For Mo2SeS3 (single layer), we look for the strain along a shortest lattice vector under uniaxial stress at which the band gap comes to 1.75 eV within 0.01 eV. All runs use r2SCAN and are done in GPAW. Runs can be done at -1.5, -0.75, 0, +0.75 and +1.5 %, but not at any setting in between or beyond.

A first calculation at -0.75 % yields 1.69 eV. We are below the target, and with only one run we cannot say which way to go. Trying +0.75 % gives 1.56 eV. Drawing a straight line through the last two points puts the target near -1.44 %, so we run at -1.5 %, the closest setting available, and get 1.75 eV. That is close enough to the target of 1.75 eV, so the search ends after three runs.